# Finding a crystal with a given maximum instantaneous d-shell moment among crystals of space group I4/mmm

This page records a search among 15 crystals of space group I4/mmm for a maximum instantaneous d-shell moment of 2.138 μB, with a tolerance of 0.100 μB. Each candidate is calculated in turn with PBEsol+DMFT in w2dynamics. Structures were not relaxed in these runs but taken from a prior relaxation with r2SCAN. DMFT describes the paramagnet at 600 K. The table below lists the maximum lasting d-shell moment for each candidate, taken from earlier calculations.

| candidate | max. lasting moment of a d shell (μB) |
|---|---|
| Ba2Fe2Se2Cl2O | 3.9 |
| HfRu2Si2 | 0.0 |
| TaCo2Si2 | 0.1 |
| VAg8 | 3.5 |
| ZrCo2Si2 | 0.1 |
| TiTaGe | 0.1 |
| TiSi2 | 0.2 |
| HfCo2Si2 | 0.1 |
| Cr4Al3 | 0.7 |
| VPt8 | 0.3 |
| ZrTi3N4 | 0.1 |
| NiAuSn | 0.1 |
| MnCo5Pd2 | 3.7 |
| TiAl4Cu | 0.4 |
| TiCo2Si2 | 0.2 |

Earlier results for crystals of space group I4/mmm show that those with a larger maximum lasting d-shell moment mostly have a larger maximum instantaneous d-shell moment, which guides the choice. A first calculation, for VAg8, yields a maximum instantaneous d-shell moment of 3.655 μB. Since the value is too high, a crystal with a smaller maximum lasting d-shell moment comes next. That is Cr4Al3, at 0.7 μB, and it yields 2.153 μB. This is the crystal in question, found after two runs.